# Choosing the share of Nb replaced by As that gives Nb (bcc) its target density of states near the Fermi level

We seek the share of Nb replaced by As at which Nb (bcc) has a density of states near the Fermi level of 0.662 states/eV per atom (tolerance 0.040 states/eV per atom). The density of states near the Fermi level is calculated with r2SCAN, using the unnamed code. The runs are restricted to 0, 3.12, 6.25 and 12.5 %, and no other settings are available.

We start at 3.12 % and obtain 1.214 states/eV per atom. The result is too high. To find the direction a second run is needed: at 12.5 % it gives 0.635 states/eV per atom. That is close enough to the target, so we stop here. By interpolation, the setting for exactly 0.662 states/eV per atom is about 12.06 %.